The question is which biaxial strain in its plane gives BiTeI (single layer) a minimum direct gap of 1.856 eV, allowing a deviation of 0.009 eV. I answer it with GPAW, at the PBEsol level. I can only run calculations at the following settings: -1, 0, +1 and +2 %.

The run at 0 % comes first and gives 1.921 eV.

This lies too high, but from one point I cannot tell which way the setting should move. A second run at +1 % gives 1.860 eV. This is within the tolerance, so I stop here.